**AlB3N4 (Imm2): change in volume per atom against pressure**

At what pressure does the change in volume per atom of AlB3N4 (Imm2) reach −8.33 %, within 0.50 %? To be settled by rev-vdW-DF2 calculations in VASP 6.6.1. We are restricted to 1.5, 3, 4.5 and 6 GPa. Any other setting cannot be run.

Run 1, at 6 GPa, gives −11.65 %.

A value below the target at the end of the range leaves only one direction open. The run with 4.5 GPa comes next and gives −9.58 %.

The last two runs, joined by a straight line, meet the target at roughly 3.6 GPa. Using 3 GPa, the nearest available, gives −7.15 %.

No setting meets the tolerance. 3 GPa and 4.5 GPa are neighbours and the target of −8.33 % lies between their results, but neither is close enough. Closest is 3 GPa, at −7.15 %. A straight line between the two reaches the target at about 3.7 GPa.

Each of the runs above appears in the following table, in chronological order.

| pressure (GPa) | change in volume (%) |
|---|---|
| 6 | −11.65 |
| 4.5 | −9.58 |
| 3 | −7.15 |